At what strain along [100] under uniaxial stress does the uniaxial stress of Sr4In2PN (Amm2) come to 0.50 GPa within 0.10 GPa? I determined this with PBE calculations in the unnamed code. The available runs cover -2, -1, +1 and +2 % and nothing in between.

The run at +2 % comes out at 1.01 GPa. At this point the value was too high, and it is known that more stretching needs more tensile stress. Following that, I tried -1 %, which gave -0.53 GPa.

A linear estimate gives about +1.0 %. The nearest available setting is +1 %, and there the value is 0.51 GPa. This result meets the target within the tolerance, and three runs were enough.